**How the biaxial strain in the (0001) plane sets the mean nearest-neighbour distance of ZrN (NiAs type)**

Our aim is a mean nearest-neighbour distance of 2.258 Å for ZrN (NiAs type), within 0.003 Å, by choosing the biaxial strain in the (0001) plane. We find the right setting through PBEsol calculations done with GPAW. We are restricted here to a fixed set of settings, namely -3, -1.5, 0, +1.5 and +3 %.

The first run, at 0 %, gives 2.273 Å. The result is too high. Physics helps with the next choice here: stretching a crystal usually moves its atoms apart. Following this, we move to -1.5 %, which gives 2.257 Å. That lies close enough to the target of 2.258 Å, and the search is complete after two runs. By interpolation between the runs, the exact value 2.258 Å corresponds to about -1.41 %.